At which biaxial strain in the (001) plane does the in-plane stress of WO3 (P4/nmm) come to 4.272 GPa, within 0.800 GPa? This is answered with LDA in VASP 6.6.1. The calculations cover only the settings -1.6, -0.8, +0.8 and +1.6 %.

The first run, at -1.6 %, gives -7.761 GPa. So far the value is too low. It is known that more stretching needs more tensile stress. The search therefore moves to -0.8 %, which gives -3.929 GPa.

A straight line through the last two points crosses the target at about +0.91 %. The run at +0.8 %, the nearest setting, gives 3.990 GPa. That is within the tolerance, so no further run is needed.